Among 13 films with (100) faces, we seek one whose electron affinity is 2.002 eV within 0.100 eV, calculating candidates one by one with HSE06@PBE in GPAW 26.7.0. The crystal structures had been relaxed beforehand with PBEsol.

For each candidate, the band gap is known from earlier calculations and appears in the following table.

```
candidate          crystal structure                     film  band gap (eV)
RbAuO2(100)                     Cmcm                    4.7 Å           3.42
Mg3ZnSn2O6(100)                    –  13 Å, Sn at the surface           2.39
SrHfO3(100)                   I4/mcm                    8.6 Å           5.27
Ga3AsP2(100)                  Cmc2_1                    5.8 Å           1.64
YAgTe2(100)                  P-42_1m                   10.4 Å           1.29
Bi2Se3(100)                     Pnma                   11.7 Å           1.49
AlGa2As3(100)                   Imm2                    6.0 Å           0.83
ZrSiO4(100)                    I-4m2                    3.7 Å           5.59
K2PtH4(100)                   I4/mmm                    8.5 Å           3.84
Al5As4P(100)                     I-4                   17.8 Å           0.79
ZrGeO4(100)                     Cmmm                    9.8 Å           2.38
Ba2CaB2O6(100)                  C2/m                   12.6 Å           4.49
AlGaAg2As2I2(100)                 C2                   15.3 Å           1.12
```

For films with (100) faces, earlier results link a larger band gap with a smaller electron affinity in most cases, which indicates where to look next.

AlGa2As3(100) comes first and gives 4.668 eV.

The value is too high, which points to a larger band gap. The next candidate, K2PtH4(100) at 3.84 eV, gives 2.063 eV.

This is the crystal that matches 2.002 eV, found after two runs.